# Matching a target minimum direct gap within a set of crystals of space group P312

A search is made among 10 crystals of space group P312 for a minimum direct gap of 1.95 eV, within 0.10 eV. One candidate at a time is calculated, with r2SCAN in GPAW.

Earlier calculations give the following values of mean nearest-neighbour distance for the candidates.

| candidate | mean nearest-neighbour distance (Å) |
|---|---|
| CaTiMoO6 | 1.9676 |
| CdMoSnO6 | 1.9819 |
| SrGeTeS6 | 2.4643 |
| SrGeTeO6 | 1.9770 |
| CdMoSiO6 | 1.8620 |
| HfCdMoO6 | 1.9799 |
| CdSnPbCl6 | 2.7020 |
| ZnSnPbCl6 | 2.5724 |
| HfGeO4 | 1.7869 |
| SiGeO4 | 1.6487 |

Previous results for crystals of space group P312 indicate that a larger mean nearest-neighbour distance mostly comes with a smaller minimum direct gap. Candidates were chosen with this in mind.

The search starts with HfGeO4, for which a minimum direct gap of 5.02 eV is obtained.

The value lies above the target. A larger mean nearest-neighbour distance is therefore sought, and ZnSnPbCl6, at 2.5724 Å, gives 1.98 eV.

This crystal meets the target. The search was completed in two runs.